Searching crystals that contain nitrogen for a given density

The question is which of 10 crystals that contain nitrogen has a density of 5.152 g/cm³, within 0.200 g/cm³. I calculated the density with PET-OMat-S in UPET, one candidate at a time. For each candidate, the mean atomic mass is already available:

| candidate | structure | mean atomic mass (u) |
|---|---|---|
| TiSeSN2 | I-4m2 | 37.38 |
| Zr2TiMoN4 | P3m1 | 47.79 |
| Ti3VW2N6 | Amm2 | 53.86 |
| CdGePN | P3m1 | 57.51 |
| ScAlIn2N4 | Fmmm | 44.70 |
| Y3Sc2AlN6 | P3m1 | 38.97 |
| Al4AsP2N | R3m | 32.35 |
| TiNb2N3 | C2/m | 45.95 |
| Zr2W3N5 | R-3m | 80.40 |
| Y2Sc3AlN6 | Pmmm | 35.31 |

For crystals that contain nitrogen, earlier results suggest that those with a higher mean atomic mass mostly have a higher density too. That helps narrow down which candidate to try.

1. The first calculation is for TiNb2N3. It gives 7.219 g/cm³.
2. That's too high, so next is a crystal with a lower mean atomic mass: Y2Sc3AlN6, at 35.31 u. It gives 4.775 g/cm³.
3. Going by a straight line through the last two results, the target sits at roughly 36.95 u in mean atomic mass. Next is TiSeSN2 (37.38 u), the closest match left, at 4.266 g/cm³.
4. TiSeSN2 went in the opposite direction to what the mean atomic mass suggested, so the mean atomic mass is only a rough guide. Since the result is below the target, I picked a crystal with a higher mean atomic mass, ScAlIn2N4 with 44.70 u, and got 6.401 g/cm³.
5. A straight-line fit to the last two points suggests a mean atomic mass of about 40.42 u. That makes Y3Sc2AlN6 (38.97 u) the best remaining pick, and it comes out at 5.138 g/cm³.

It's within the tolerance, so this is the one. Total: five runs.